The runs below seek the biaxial strain in the (001) plane at which SrTaNO2 (I4/mcm) has a strain normal to the plane of -0.6 %, within 0.1 %. All of them were carried out with PET-MAD-S 1.6 in UPET 0.3.1. The settings available for runs are -2.4, -1.2, +1.2 and +2.4 %, and each run uses exactly one of them.

Starting at -1.2 %, the value obtained is 0.6 %.

The result up to here was too high. Given that a crystal that is stretched in a plane usually gets thinner across it, the appropriate next setting was +2.4 %, and it gave -1.0 %.

Drawing a straight line through the two most recent results puts the target at about +1.5 %. The closest setting that can be used is +1.2 %, which gives -0.5 %.

As this lies within the tolerance of the target, the search ended at this point.

The table below lists every run described above in the order in which it was carried out.

| strain (%) | normal strain (%) |
|---|---|
| -1.2 | 0.6 |
| 2.4 | -1.0 |
| 1.2 | -0.5 |